Which of 13 crystals that contain iron reaches a net spin moment per atom of 0.839 μB, within 0.070 μB? To answer this, I computed the net spin moment per atom of one candidate at a time with PBE in VASP. Table 1 lists the density of states near the Fermi level of each candidate, taken from earlier calculations.

| candidate | structure | DOS within 0.2 eV of the Fermi level (states/eV per atom) |
|---|---|---|
| FeCo3Ni4 | P2/m | 1.1 |
| Fe6NiPt | P4/mmm | 0.9 |
| AlFe3 | Cu3Au type | 0.5 |
| Y2MnFeO6 | P4/mmm | 0.3 |
| Nb2FeRu | P4/mmm | 0.8 |
| TiFe2SnH2 | Amm2 | 0.6 |
| Fe3Ni3Pt2 | Pmmm | 0.7 |
| Fe2Co5 | C2/m | 0.9 |
| FeCo2Ni | P-6m2 | 1.1 |
| Fe2As | P4/nmm | 0.9 |
| MnFe2Co2 | C2/m | 0.9 |
| Fe5Ni3 | Im-3m | 1.5 |
| La2ScFeO6 | P4/mmm | 0.4 |

For crystals that contain iron, previous results indicate that the net spin moment per atom is mostly larger when the density of states near the Fermi level is higher. This guided my selection.

The search opened with FeCo2Ni, which yielded 1.624 μB. This is too high, so I turned to a crystal with a lower density of states near the Fermi level: Fe3Ni3Pt2, whose density of states near the Fermi level is 0.7 states/eV per atom. It gave 1.433 μB. That is too high. Moving to a lower density of states near the Fermi level, I calculated La2ScFeO6, whose density of states near the Fermi level is 0.4 states/eV per atom, and found 0.234 μB. Drawing a straight line through the two most recent points, I expect the target at a density of states near the Fermi level of roughly 0.6 states/eV per atom. I therefore calculated TiFe2SnH2, whose density of states near the Fermi level of 0.6 states/eV per atom is the closest left, and obtained 0.392 μB. After four runs, the search ends without a match. The results so far, together with the rule that guided the search, place the wanted crystal at a density of states near the Fermi level between 0.6 states/eV per atom and 0.7 states/eV per atom, yet none of the untried candidates falls in that interval. The closest value I obtained was 0.392 μB, for TiFe2SnH2.